### Finding the pressure that gives MoS2 (P6_3/mmc) the wanted lattice parameter a

The question was at which pressure the lattice parameter a of MoS2 (P6_3/mmc) reached 3.118 Å, within 0.002 Å. I answered it with calculations using LDA in CP2K. I was limited to runs at 0, 1.5, 3 and 4.5 GPa, so no intermediate settings were tried.

My first run was at 0 GPa. It gave 3.131 Å. With the result too high, I used the fact that pressure usually shortens the lattice parameters to pick the side of the next step. 1.5 GPa gave 3.119 Å. The result was within the tolerance, which ended the search after two runs.